## Finding the share of Te replaced by Se at which HfTeS (single layer) reaches a chosen lattice parameter a

This section shows how the share of Te replaced by Se needed for a lattice parameter a of 3.715 Å in HfTeS (single layer) can be found by calculation. We accept a deviation of 0.004 Å and use CHGNet 0.3.0 in the chgnet package. Only the settings 0, 33.3, 66.7 and 100 % are available for the calculations.

Our starting point is 0 %, which gives 3.747 Å.

Since the first run sat at the edge of the available settings and its value was too high, the remaining settings all lie on one side. Of these, 66.7 % is tried next and gives 3.713 Å.

The result meets the target of 3.715 Å within the tolerance, and no further runs are needed.

An interpolation between the runs suggests that the value of exactly 3.715 Å corresponds to roughly 62.8 %.